### Search among crystals that contain manganese by volume per atom

Calculations with PBE in VASP 6.6.1 are made, candidate by candidate, to find which of 12 crystals that contain manganese reaches a volume per atom of 21.15 Å³ within 0.40 Å³.

The table below lists the known mean atomic mass of each candidate.

```json
[
  {"candidate": "La2MnPdSi2 (P2_1/c)", "mean atomic mass (u)": 82.6},
  {"candidate": "Mn3Pt3Rh6B5 (P-62m)", "mean atomic mass (u)": 83.6},
  {"candidate": "HoMn2AsC (Cmcm)", "mean atomic mass (u)": 72.3},
  {"candidate": "DyMn3P3 (Pnma)", "mean atomic mass (u)": 60.0},
  {"candidate": "NdMn9Si4 (I4/mcm)", "mean atomic mass (u)": 53.6},
  {"candidate": "Ta7Mn6C8 (P6/m)", "mean atomic mass (u)": 80.6},
  {"candidate": "Tm2V3Mn2Ga12 (R-3m)", "mean atomic mass (u)": 75.6},
  {"candidate": "YMn3CoB (P6/mmm)", "mean atomic mass (u)": 53.9},
  {"candidate": "Nb6Mn3Ni3C2 (Imm2)", "mean atomic mass (u)": 65.9},
  {"candidate": "La3Mn3Sb4 (Fdd2)", "mean atomic mass (u)": 106.9},
  {"candidate": "MnCu7Bi4 (Amm2)", "mean atomic mass (u)": 111.3},
  {"candidate": "Dy9Mn7Au14 (I4mm)", "mean atomic mass (u)": 153.5}
]
```

Earlier results for crystals that contain manganese show that those with a higher mean atomic mass mostly have a larger volume per atom. For crystals that contain manganese, this is used to guide the choice.

1. The search starts with NdMn9Si4, which gives 12.87 Å³.
2. With the result too low, MnCu7Bi4 is calculated next, as its mean atomic mass of 111.3 u is higher. The value obtained is 18.37 Å³.
3. As the last value lies below the target, Dy9Mn7Au14, with a higher mean atomic mass of 153.5 u, follows. It yields 21.23 Å³.

The crystal sought is thereby found, and no further candidates are examined.